# Dependence of the shortest interatomic distance of WC (P-6m2) on uniaxial strain along x

We determine the uniaxial strain along x at which the shortest interatomic distance of WC (P-6m2) reaches 2.204 Å, within 0.002 Å, using PBE calculations in the unnamed plane-wave code. Calculations are available only at -3, -2.5, -2, -1.5, -1, -0.5, 0, +0.5, +1, +2 and +2.5 %.

We begin at 0 %, which gives 2.207 Å. The value so far is too high. Since stretching a crystal usually moves its atoms apart, the next run used −0.5 %, which gave 2.203 Å. With 2.203 Å at −0.5 %, the target is met after two runs. Between the runs, interpolation gives about −0.375 % for a value of exactly 2.204 Å.